## Computational search for a given effective hole mass in crystals that contain germanium

Among 9 crystals that contain germanium, one with an effective hole mass of 0.68 mₑ, within 0.08 mₑ, is sought. The effective hole mass is calculated for one candidate at a time at the GLLB-SC level with GPAW 26.7.0. The crystal structures were not relaxed in these calculations but taken from a prior relaxation with r2SCAN.

For each candidate, the band gap obtained in earlier calculations is summarised in the table below.

| candidate | structure | band gap (eV) |
|---|---|---|
| ZrZn4SiGeSnN8 | P1 | 3.062 |
| Ge2SnS3 | Cm | 0.508 |
| BaSrGe | half-Heusler | 0.800 |
| Si14GeSn | Cm | 0.625 |
| Hf2SiGeO8 | Cmm2 | 5.349 |
| GeTe | P6_3/mmc | 0.592 |
| SiGe3O8 | C2 | 6.901 |
| K2Hg3Ge2S8 | C2 | 2.709 |
| Si4GeSn | C222_1 | 0.791 |

Among crystals that contain germanium, a larger effective hole mass has mostly been found together with a larger band gap in earlier work. The selection is guided accordingly.

For Si4GeSn, chosen as the starting candidate, the effective hole mass is found to be 0.18 mₑ.

As the result is too low, K2Hg3Ge2S8 is calculated next, its band gap of 2.709 eV being larger. It yields 0.95 mₑ.

The value exceeds the target, so a candidate with a smaller band gap is chosen. For BaSrGe (0.800 eV), 0.72 mₑ is obtained.

This crystal is therefore the one sought, and the search was ended after three runs.